At which share of Zn replaced by Mg does the lattice parameter a of ZnCdTe2 (P-4m2) attain 4.51 Å, within a tolerance of 0.01 Å? This question is addressed by PBEsol calculations in GPAW. Calculations could be carried out only at 0, 25, 50, 75 and 100 %.

A first calculation is made at 25 %, giving 4.46 Å.

The first value is below the target, and a single point cannot show the trend. A run at 50 % therefore follows, giving 4.51 Å. This value lies within the tolerance, and the search therefore ends after two runs.